Question: which of 11 crystals that contain calcium reaches an effective electron mass of 0.198 mₑ, within 0.030 mₑ? I answer it one calculation at a time, with PBEsol in VASP.

Each candidate's band gap, taken from earlier calculations, is shown below.

| candidate | structure | band gap (eV) |
|---|---|---|
| BaCa2Sn3O9 | P4/mmm | 1.300 |
| SrCaHf2O6 | I-42m | 4.186 |
| Ca3SbN | Pm-3m | 0.314 |
| KCaLuH6 | P-6m2 | 1.828 |
| Ca3In2P4 | Pnnm | 0.701 |
| CaBeO4 | P2_1/c | 2.243 |
| CaIF | P4/nmm | 4.046 |
| CsRbCa2Cl6 | P4/mmm | 5.139 |
| SrCaHf2O6 | Fm-3m | 3.653 |
| BaCaTiSnO6 | I-4 | 2.942 |
| CaPbF4 | P2_1/m | 4.787 |

Among crystals that contain calcium, a larger band gap has mostly gone with a larger effective electron mass in earlier results. This guides my choice.

1. I start with CaIF. Its effective electron mass comes out at 0.593 mₑ.
2. That is above the target. Next is CaBeO4, with a smaller band gap of 2.243 eV. Result: 1.425 mₑ.
3. CaBeO4 went the wrong way, contrary to the rule of thumb. The band gap does not decide everything. The search goes on. Since the value is too high, the next choice is Ca3SbN, with a smaller band gap of 0.314 eV. The calculation returns 0.133 mₑ.
4. A linear estimate gives a band gap of about 0.411 eV. Among the remaining candidates, Ca3In2P4 is closest with 0.701 eV. It gives 0.215 mₑ.

This crystal fits, which ends the search.